### Finding the right biaxial strain in the (0001) plane for a target density of SiGePb2N4 (P3m1)

Using PET-OMat-S+D3(BJ) in UPET 0.3.1, we search for the biaxial strain in the (0001) plane that gives SiGePb2N4 (P3m1) a density of 7.74 g/cm³, within a tolerance of 0.02 g/cm³. Keep in mind that the runs are limited to -1, 0, +1 and +2 %.

Starting at 0 %, we obtain 7.58 g/cm³. We are too low at the moment. Recall that stretching a crystal usually lowers its density. Following that, we try −1 % next, which gives 7.73 g/cm³. That is within the tolerance, so the search ends here after two runs.